## Search for a target minimum direct gap among crystals that contain germanium

Which of 12 crystals that contain germanium has a minimum direct gap of 3.963 eV, within 0.100 eV? The minimum direct gap is calculated for one candidate at a time with PBE in CP2K. Before these calculations, the structures were relaxed with LDA.

The candidates, with their known mean atomic mass:

| candidate | structure | mean atomic mass (u) |
|---|---|---|
| YNbSiGeS8 | I-4m2 | 44.92 |
| HfSiGeSnO8 | I-4m2 | 43.83 |
| ZrTiGe2O6 | P4mm | 38.03 |
| CaGeO3 | Pnma | 32.14 |
| HfSiGe2O8 | Cmm2 | 39.99 |
| SiGe4 | C2/m | 63.72 |
| GeO2 | P3_121 | 34.88 |
| TiPtGe | half-Heusler | 105.19 |
| SiGe5N8 | I-4 | 35.95 |
| LuTaGe2O6 | Fm-3m | 59.72 |
| SiGeN2O | Cm | 28.95 |
| MgGeO3 | R-3 | 28.99 |

For crystals that contain germanium, earlier results indicate that the minimum direct gap mostly falls as the mean atomic mass rises: a higher mean atomic mass usually means a smaller minimum direct gap. This informs the selection. The first calculation, of ZrTiGe2O6, yields 2.384 eV. Too low, so the search turns to a lower mean atomic mass, choosing MgGeO3 (28.99 u), which gives 4.338 eV. The last two results, joined by a straight line, point to a mean atomic mass near 30.72 u. Among those left, CaGeO3 at 32.14 u is closest, and it gives 2.711 eV. No untried candidate has a mean atomic mass between 28.99 u and 32.14 u, the interval in which the sought crystal is expected to lie according to the results so far and the rule guiding the search. The search therefore closed with MgGeO3 as the closest case, at 4.338 eV.